**Finding the pressure that gives CdSiN2 (R3m) a desired minimum optical phonon frequency**

To find out which pressure gives CdSiN2 (R3m) a minimum optical phonon frequency of 88.29 cm⁻¹, within 1.00 cm⁻¹, we carry out a series of PBE+D3 calculations in CP2K. Calculations are available only at the following settings: 0, 4, 8 and 16 GPa.

The search opens with a run at 0 GPa, which gives 111.81 cm⁻¹. Starting at the limit of the range, the first run gave too high a value. The remaining settings all lie on one side of it. Of these, 8 GPa comes next. Its run gives 101.79 cm⁻¹. A straight line through the last two runs reaches the target at about 18.8 GPa. The nearest available setting is 16 GPa, which gives 88.75 cm⁻¹. This is close enough to 88.29 cm⁻¹ to end the search, which took three runs in total.

Each run mentioned above appears in the table that follows, listed in the sequence in which it was made.

| pressure (GPa) | min. optical phonon at Γ (cm⁻¹) |
|---|---|
| 0 | 111.81 |
| 8 | 101.79 |
| 16 | 88.75 |